My aim was to find the pressure for which the band gap of Ge2CO6 (C222) comes to 5.318 eV with an accuracy of 0.020 eV. I did this with HSE06@PBE in GPAW. The atomic positions and cell shapes come from a relaxation that I had done before with PBE. My calculations are limited to the settings 0, 2.5, 5 and 7.5 GPa.

The first calculation was at 0 GPa, and the result was 5.159 eV. I began with the extreme setting, but the value it gave was too low. All remaining settings lay on one side of it. With 2.5 GPa I obtained 5.331 eV. The result is within the tolerance, which ended the search after two runs. If I interpolate between the runs, exactly 5.318 eV would be reached at about 2.31 GPa.